Dependence of the band gap of GaBO3 (R-3c) on biaxial strain in the (0001) plane

Calculations with PBEsol in VASP are used to find the biaxial strain in the (0001) plane at which GaBO3 (R-3c) attains a band gap of 3.78 eV, to within 0.03 eV. Runs can be carried out at 0, +1, +2 and +3 %, and at no other setting.

The first run, at 0 %, gives 4.16 eV. The value from the first run, made at the end of the available range, is too high. The search accordingly moves to the settings that remain on one side, beginning with +1 %, which gives 3.97 eV. Following a straight line through the two latest results leads to about +2.0 %. The nearest setting, +2 %, produces 3.77 eV. The target of 3.78 eV is thereby met within the tolerance, and the search ends after three runs.